### Finding a target minimum optical phonon frequency among crystals that contain hydrogen

This search looked among 8 crystals that contain hydrogen for one with a minimum optical phonon frequency of 31.7 cm⁻¹, within 0.6 cm⁻¹. Candidates were calculated one after another using HSE06+D3(BJ) in the unnamed code.

The table below gives the known mean atomic mass of each candidate.

```
candidate  structure  mean atomic mass (u)
H3C8NOF2      P2_1/c                 11.14
H3C4O         P2_1/c                  8.38
H3C8N2O2        P2_1                 10.61
PH2C8OF3         P-1                 13.47
PH2SeC8F3        P-1                 17.67
H10C15O2         P-1                  8.23
H9C14I          Pnma                 12.67
PH13C16O2        P-1                  8.38
```

Among crystals that contain hydrogen, a higher mean atomic mass mostly went with a lower minimum optical phonon frequency in earlier results, and the search made use of this.

PH13C16O2 was taken as the first candidate. Its minimum optical phonon frequency was 38.5 cm⁻¹. Since the value was too high, H3C8NOF2 was calculated next, as its mean atomic mass of 11.14 u was higher. The result was 38.0 cm⁻¹. Being too high, this pointed to a crystal with a higher mean atomic mass. The choice was H9C14I, with 12.67 u, and it gave 19.0 cm⁻¹. The search ended without a match. Based on the results obtained and the rule that guided the search, the wanted crystal was expected to have a mean atomic mass between 11.14 u and 12.67 u, but none of the untried candidates fell in that range. The closest result was that of H3C8NOF2, at 38.0 cm⁻¹.